The question considered here is which shear strain between [110] and [001] gives BaTiO3 (cubic perovskite) a minimum direct gap of 1.86 eV, to within 0.01 eV. It is answered with PBEsol calculations carried out in VASP 6.6.1. The set of settings at which calculations were possible is limited to 0, +0.75, +1.5 and +2.25 %.

A first run is made at +1.5 %, giving 1.78 eV.

The value lies below the target. To establish the direction in which to proceed, a second run is made at +2.25 %, with the result 1.75 eV.

Drawing a straight line through the two most recent results suggests about −0.50 %. The run is therefore made at 0 %, the nearest available setting, and yields 1.86 eV.

With 1.86 eV at 0 %, the target of 1.86 eV is reached within the tolerance after three runs in total.